### Matching a target band gap within crystals of space group F-43m

We screened 13 crystals of space group F-43m for a band gap of 7.7 eV, within 0.3 eV, by calculating one candidate at a time with GLLB-SC in GPAW. The calculations were carried out on structures relaxed with PBE. The following table contains the mean atomic mass of all candidates, which was known in advance.

| candidate | mean atomic mass (u) |
|---|---|
| HfSiO4 | 45 |
| CsClO4 | 39 |
| MoTeBr | 101 |
| KClO4 | 23 |
| Zn2SeS | 60 |
| Cd2SeS | 84 |
| CsRbPtCl6 | 70 |
| HfGe5N8 | 47 |
| TlClO4 | 51 |
| Cd8TeSe6S | 96 |
| ZrSiO4 | 31 |
| KSrTiBiO6 | 48 |
| ZnSO4 | 27 |

For crystals of space group F-43m, earlier results indicated that the band gap was mostly smaller when the mean atomic mass was higher. The choice of candidates followed this trend.

First, 2.1 eV was obtained for KSrTiBiO6.

The value lay below the target, and the search moved to a lower mean atomic mass. The candidate ZnSO4, with a mean atomic mass of 27 u, gave 7.6 eV.

The search among crystals ended here, as this candidate matched the target within the tolerance.